This section determines, by calculation with PBEsol in VASP, the share of Mn replaced by Cr that gives Mn2Ga (I4/mmm) a volume per atom of 12.107 Å³ to within 0.040 Å³. At settings other than 0, 25, 50, 75 and 100 %, no runs could be done.

The search begins at 50 %, where the result is 11.653 Å³.

The result falls short of the target, and one run alone does not show which way the setting should change. A second run at 100 % gives 12.084 Å³.

This lies within the tolerance, and the search ends after two runs.